Crystals of four elements: picking a crystal with the desired effective hole mass

The target is an effective hole mass of 0.24 mₑ, with a tolerance of 0.01 mₑ, among 8 crystals of four elements. Each candidate is calculated separately with PBE in GPAW with local orbitals.

Earlier calculations give the minimum direct gap for every candidate, listed below.

```
candidate  structure  minimum direct gap (eV)
MgZnSeS         P3m1                      1.6
ZnCdSeS           Cm                      1.0
Al3SbAsP        P3m1                      0.6
Mg2BeSeS2       P3m1                      2.4
CdPbSeS           Cm                      1.6
Zn4Te2SeS       P3m1                      0.4
Mg4Te2SeS       P3m1                      1.5
MgZnCdS3        P3m1                      1.6
```

Earlier results for crystals of four elements show that those with a larger minimum direct gap mostly have a larger effective hole mass. That guides the choice of the next candidate. I started with Mg4Te2SeS and got an effective hole mass of 0.48 mₑ. That is too high, so the next pick has a smaller minimum direct gap: Al3SbAsP, with 0.6 eV. It gives 0.24 mₑ. With this result inside the tolerance, the search is complete after two runs.